Given 12 films with (010) faces, we look for one whose ionisation energy equals 6.2 eV within 0.1 eV, calculating candidates one by one with HSE06@PBE in GPAW. These calculations start from structures relaxed with r2SCAN. Values of band gap for the candidates, known from earlier calculations, are given in the table.

| candidate | crystal structure | film | band gap (eV) |
|---|---|---|---|
| AlGaO3(010) | Cc | 8.4 Å | 4.916 |
| In4AsP3(010) | Cm | 4.2 Å | 2.619 |
| GaIn2AsP2(010) | Imm2 | 18.4 Å | 1.402 |
| K4HfCS6(010) | Imm2 | 11.3 Å | 2.837 |
| AlGa2As3(010) | Imm2 | 12.1 Å | 1.562 |
| NaHO(010) | P2_1/m | 11.8 Å | 4.268 |
| Ag2S(010) | Cmcm | 6.9 Å | 2.985 |
| Y2Si2O7(010) | P2_1/c | 16.2 Å | 5.902 |
| KSeCN(010) | Pbcm | 10.0 Å | 4.601 |
| SiGeO4(010) | Cmmm | 12.3 Å | 4.374 |
| BaCl2(010) | Pnma | 4.7 Å | 7.088 |
| GaAlN2(010) | Cm | 4.7 Å | 2.846 |

The choice is guided by a trend seen in earlier results for films with (010) faces: a larger band gap mostly comes with a higher ionisation energy.

For Ag2S(010), the first candidate, the calculation gives 6.8 eV.

This result is too high. A crystal with a smaller band gap is tried next. That is In4AsP3(010), with a band gap of 2.619 eV. It gives 5.9 eV.

A straight line through the last two results puts the target at a band gap of about 2.741 eV. Of the remaining candidates, K4HfCS6(010) comes nearest (2.837 eV). It gives 5.5 eV.

Contrary to the expected trend, K4HfCS6(010) lies further from the target. The band gap alone does not decide the outcome, and we proceed. To bring the result up, a candidate with a larger band gap is needed. The next calculation is for GaAlN2(010), with a band gap of 2.846 eV, and gives 6.3 eV.

The condition is satisfied, and the search is complete after four runs.